### Finding the pressure that gives AlN (wurtzite) a chosen lattice parameter c

The task: find the pressure at which the lattice parameter c of AlN (wurtzite) comes to 4.962 Å, within 0.003 Å. The runs use MEAM in LAMMPS. For this search, the available settings are 0, 2, 4 and 8 GPa. Values in between cannot be calculated.

The first run, at 0 GPa, gives 4.978 Å. Our value is too high. Because pressure usually shortens the lattice parameters, the search moves toward 4 GPa. That run gives 4.951 Å. Next comes a linear estimate. The last two runs point to about 2.4 GPa. At 2 GPa, the closest setting, the result is 4.964 Å. The result matches 4.962 Å within the tolerance. We stop here.